Our goal here is a minimum direct gap of 1.30 eV for GaAl3As4 (P-43m), within 0.01 eV. We vary the biaxial strain in the (111) plane and calculate each setting with revPBE+D3(BJ) in CP2K 2026.2. We can only run calculations at -2.25, -1.5, -0.75 and 0 %, so those are the settings we have to work with.

The first run, at 0 %, gives 1.43 eV. Starting at an end of the range, we get a value that is too high. That leaves one direction to search in. -0.75 % comes next and gives 1.41 eV.

We move in the right direction, just not far enough. Next comes -2.25 %, and it gives 1.20 eV. A straight line through our last two results says about -1.54 %. We pick -1.5 %, the setting nearest to it, and get 1.30 eV. We now hit 1.30 eV within the tolerance, which finishes the search after four runs.